### Adjusting biaxial strain in the (001) plane to reach a set density for AlInCu2O4 (C2/m)

Calculations with r2SCAN in the unnamed code are used to find the biaxial strain in the (001) plane at which the density of AlInCu2O4 (C2/m) equals 5.878 g/cm³ to within 0.007 g/cm³. Only -1, -0.5, 0, +0.5 and +1 % are available as settings for the runs.

At 0 %, the first calculation yields 5.866 g/cm³.

Status: the value is too low. It is known that stretching a crystal usually lowers its density. Setting -0.5 % lies on the side this indicates, and its result is 5.899 g/cm³.

Neither -0.5 % nor 0 % gives a result within tolerance, although the target of 5.878 g/cm³ lies between them and no setting exists in between. The better of the two is 0 %, at 5.866 g/cm³. A linear estimate places the target at approximately -0.18 %.